**In2Se3 (P-3m1): adjusting strain along [11-20] under uniaxial stress to reach a wanted volume per atom**

The aim here is a volume per atom of 27.042 Å³ for In2Se3 (P-3m1), accurate to 0.020 Å³, and the setting to vary is the strain along [11-20] under uniaxial stress. All runs use rVV10 in the unnamed code. It is worth stating the constraint explicitly: the only settings available for runs are -1.6, -0.8, 0, +0.8 and +1.6 %.

Starting at 0 %, we find 26.968 Å³. The value so far is too low. Since stretching a crystal usually gives it more volume, the next setting should lie on the side this indicates, and so we take +1.6 %, which gives 27.113 Å³. The straight line through the two most recent results crosses the target close to +0.82 %. So we run at +0.8 %, the nearest setting, and get 27.038 Å³. With this the target of 27.042 Å³ is reached within the tolerance, and the search ends after three runs.